Poisson's ratio of TiB2 (P6/mmm) as a function of share of Ti replaced by Nb

Sought: the share of Ti replaced by Nb that gives TiB2 (P6/mmm) a Poisson's ratio of 0.118 ± 0.004. Method: PET-OMAD-S. Program: UPET. Calculations are available only at 0, 33.3, 66.7 and 100 %.

At 66.7 %, the calculation yields 0.162. Too high, and with a single point the direction is undetermined. A second run at 33.3 % yields 0.127. A further step in the same direction, to 0 %, gives 0.118. This satisfies the tolerance for the target value 0.118, and the search ends after three runs.